# Candidates for a given transverse speed of sound from crystals that contain calcium

This search covers 12 crystals that contain calcium. The target is a transverse speed of sound of 2.14 km/s, within 0.06 km/s. PET-OMat-S calculations in UPET are run for one candidate at a time.

The known mean atomic mass of each candidate is given in the following table.

| candidate | mean atomic mass (u) |
|---|---|
| Ca4Te3Se (Pm-3m) | 77.76 |
| CaMg2 (P6_3/mmc) | 29.56 |
| CaLuScTe2Se2 (P2/m) | 96.16 |
| CaLiAs (P-6m2) | 40.65 |
| CaMg2Sb2 (P-3m1) | 66.44 |
| Ca2AlPd2 (Fdd2) | 64.00 |
| CaPd2 (cubic Laves) | 84.31 |
| BaCaMg4P4 (P2/m) | 39.85 |
| Ca4Si5Ge3 (R3m) | 43.22 |
| Ca2Sn (antifluorite) | 66.29 |
| Ca2PCl (R-3m) | 36.65 |
| CaScBiTe2Se2 (P2/m) | 101.02 |

Within crystals that contain calcium, the mean atomic masses and transverse speeds of sound from earlier results mostly move in opposite directions. A higher mean atomic mass thus points to a lower transverse speed of sound. This guides which candidate is tried next.

The first candidate is CaPd2. Its transverse speed of sound comes out as 2.22 km/s. This is too high. A crystal with a higher mean atomic mass is next: CaLuScTe2Se2, with 96.16 u. It gives 2.16 km/s. This matches the target of 2.14 km/s within the tolerance. It is the crystal that was sought.